Calculations with PBE in VASP are used to find, among 10 crystals that contain magnesium, one whose Young's modulus equals 257.35 GPa within 4.00 GPa. One candidate is calculated at a time. Earlier calculations give the following values of formation energy for the candidates.

```
candidate	structure	formation energy (eV/atom)
Mg2SnSe3	P-3m1	-0.9330
Y2Mg3As4	P-43m	-0.7620
Ba2MgTeO6	Fm-3m	-2.2962
Mg3SO2	P-3m1	-2.0900
MgCo2O4	Pmmn	-1.5003
LiMg2Pt	Heusler	-0.6306
Mg4ZnO5	C2/m	-2.4461
MgOsO3	R-3c	-1.4789
BaNa2MgPNO8	P3	-1.9108
LiMg2Zn	Heusler	-0.1401
```

The search draws on a tendency seen in earlier results for crystals that contain magnesium, where those with a higher formation energy mostly have a lower Young's modulus.

For Mg3SO2, the first crystal calculated, the Young's modulus is 172.26 GPa.

Too low, so the search moves to a lower formation energy. Mg4ZnO5, with −2.4461 eV/atom, gives 255.30 GPa.

The result is close enough to 257.35 GPa, so this is the crystal that was looked for. The search took two runs.